My aim was to find the strain along [001] under uniaxial stress for which the volume per atom of ZnSiAs2 (I-42d) comes to 21.779 Å³ with an accuracy of 0.020 Å³. I did this with r2SCAN in VASP. My calculations are limited to the settings 0, +1.2, +2.4 and +3.6 %.

At 0 %, where I began, the value came out as 21.465 Å³.
Because stretching a crystal usually gives it more volume, and my value was too low, I tried +2.4 % next and obtained 21.661 Å³.
A linear estimate from the last two runs put the target at about +3.8 %. I could not use that value exactly, so I ran +3.6 % instead and obtained 21.765 Å³.
Because this result is within the tolerance of the target, I did not need any further runs.